In this part I wanted to find out at which biaxial strain in the (0001) plane the volume per atom of W3MoS8 (P-6m2) reaches 17.8 Å³, within 0.1 Å³. To answer this I ran calculations with GFN1-xTB in tblite. Runs were possible only at -1.2, 0, +1.2 and +2.4 %, so I had to choose from these values.

At -1.2 %, where I began, the value came out as 16.8 Å³.

Because stretching a crystal usually gives it more volume, and my value was too low, I tried +1.2 % next and obtained 17.5 Å³.

The straight line through the two most recent points meets the target at about +2.2 %, so I chose +2.4 % as the nearest possible setting. This gave 17.8 Å³.

Because this result is within the tolerance of the target, I did not need any further runs.

I have collected every run in the following table, keeping the order in which they were done.

| strain (%) | volume per atom (Å³) |
|---|---|
| -1.2 | 16.8 |
| 1.2 | 17.5 |
| 2.4 | 17.8 |